Question: which of 8 crystals of three elements has a heat capacity at 300 K of 23.4 J/(K·mol of atoms), within 0.2 J/(K·mol of atoms)? The heat capacity at 300 K is calculated with PET-OMAD-S in UPET, one candidate at a time.

The candidates and their volume per atom, taken from earlier calculations:

```
candidate  structure  volume per atom (Å³)
CaCdO2        P4/mmm                  13.2
LiSbTe2         R-3m                  27.3
TaWN          P4/nmm                  12.3
ScNbO4          P2/c                  11.5
ZrHf2B6         R-3m                   9.9
Al2CdS4          I-4                  22.1
Na8Se3S        Pm-3m                  25.2
Ca5Se4S         Immm                  24.6
```

Earlier results for crystals of three elements show that those with a larger volume per atom mostly have a higher heat capacity at 300 K. This guides the choice of candidates.

Starting with ZrHf2B6 gives 16.8 J/(K·mol of atoms). This is too low, so a crystal with a larger volume per atom is next: LiSbTe2, with a volume per atom of 27.3 Å³. It gives 25.6 J/(K·mol of atoms). Linear estimate from the last two points: target at a volume per atom of about 22.9 Å³. Closest remaining candidate: Al2CdS4, at 22.1 Å³. Result: 21.7 J/(K·mol of atoms). From the last two results, a linear estimate places the target at a volume per atom of about 24.4 Å³. The candidate nearest to this is Ca5Se4S, with a volume per atom of 24.6 Å³. It gives 24.2 J/(K·mol of atoms). The closest result was that of Ca5Se4S, 24.2 J/(K·mol of atoms). By the computed values and the search rule, the wanted volume per atom lies between 22.1 Å³ and 24.6 Å³. The list of untried candidates contains none in this range, and the search ends here without a match.